Among 9 crystals of space group P3m1 that contain tellurium, one with a formation energy of −0.0894 eV/atom, within 0.0200 eV/atom, was sought. Candidates were calculated one after another with PBEsol in GPAW.

The mean atomic mass of each candidate was already known and is listed below.

| candidate | mean atomic mass (u) |
|---|---|
| Zn3Pb3Te5Se | 128 |
| HgZnTe2 | 130 |
| Hg6Te5Se | 160 |
| Zn2Be2Te2SeS | 64 |
| Mg3HgTe3S | 86 |
| Zn6TeS5 | 57 |
| Pb6TeS5 | 128 |
| Au2Ge2Te5 | 131 |
| FePb2TeSe2 | 126 |

Earlier data on crystals of space group P3m1 that contain tellurium linked a higher mean atomic mass with a higher formation energy in most cases. This relation, limited to crystals of space group P3m1 that contain tellurium, directed the search.

1. The search began with Zn2Be2Te2SeS, which gave −0.4614 eV/atom.
2. Too low. A higher mean atomic mass was sought, and FePb2TeSe2, at 126 u, gave −0.1815 eV/atom.
3. Since the value fell short of the target, Au2Ge2Te5 was chosen for its higher mean atomic mass of 131 u. Its result was −0.0888 eV/atom.

This was the crystal sought, and the search for −0.0894 eV/atom ended after three runs.